Which of 9 crystals of space group I-42m has a band gap of 3.4 eV, within 0.2 eV? The band gap is calculated with mBJ in VASP, one candidate at a time. Before these calculations, the structures had been relaxed with another method, r2SCAN.

Each candidate's mean atomic mass is given below. It does not need to be calculated:

```
candidate   mean atomic mass (u)
Ga4As3P                     66.8
In4As3P                     89.4
SrHfAl2O6                   41.6
Cu2HgGeS4                   66.1
Zn2AlAuTe4                 108.1
ZrHf2SnO8                   57.9
Al4As3P                     45.5
Cu2ZnSnSe4                  78.4
CaZn3O4                     37.5
```

Earlier results for crystals of space group I-42m show that those with a higher mean atomic mass mostly have a smaller band gap, and this guides the choice.

1. First, Cu2ZnSnSe4 is calculated, giving 0.2 eV.
2. Since the result is too low, we pick a crystal with a lower mean atomic mass, namely CaZn3O4 (37.5 u), and get 3.3 eV.

Here the search ends, since this is the crystal we wanted.